# A search among crystals of space group C2/m for a prescribed minimum direct gap

Which of 13 crystals of space group C2/m has a minimum direct gap of 0.8 eV, within 0.1 eV? The candidates are calculated one by one with LAK in VASP. The calculations were performed on structures relaxed beforehand with PBEsol.

The table below lists the candidates together with their mean atomic masses, which are already known.

```
candidate,mean atomic mass (u)
Ga4GeO8,36.9
ZnSnO3,46.4
In4GeO8,50.8
Hf2Ge3O10,49.0
Al4GeO8,23.7
SiGeSn,73.1
Mg3HgF8,35.5
Y2ScGaN4,43.6
LiNbS3,39.2
Pb2OF5,65.7
Al2InN3,35.1
Mg4ZrTiO8,26.0
Sc2InN3,41.1
```

Among crystals of space group C2/m, a higher mean atomic mass has mostly gone with a smaller minimum direct gap in earlier results, and the search makes use of this.

The first candidate is Pb2OF5, whose minimum direct gap comes out as 1.9 eV. As the value exceeds the target, the next candidate is chosen with a higher mean atomic mass. This is SiGeSn (73.1 u), which yields 0.8 eV. This crystal is therefore the one sought, and the search ends.